**Band gap of YAl2In2N5 (Cm) as a function of strain along [010] under uniaxial stress**

This section determines the strain along [010] under uniaxial stress at which the band gap of YAl2In2N5 (Cm) reaches 1.351 eV, within 0.007 eV, using RPBE calculations in SIESTA. Before these calculations, the structures had been relaxed using PBE. Calculations are available only at the settings -2, -1, 0, +1 and +2 %.

The first run, at +2 %, gives 1.394 eV. The value from the first run, made at the end of the available range, is too high. The search accordingly moves to the settings that remain on one side, beginning with +1 %, which gives 1.364 eV.

Continuing in the same direction, the next run at 0 % gives 1.331 eV. Between the neighbouring settings 0 % and +1 % the result passes the target of 1.351 eV, yet neither value is within the tolerance. The best available approximation is +1 %, which gives 1.364 eV. Linear interpolation places the target at roughly +0.6 %.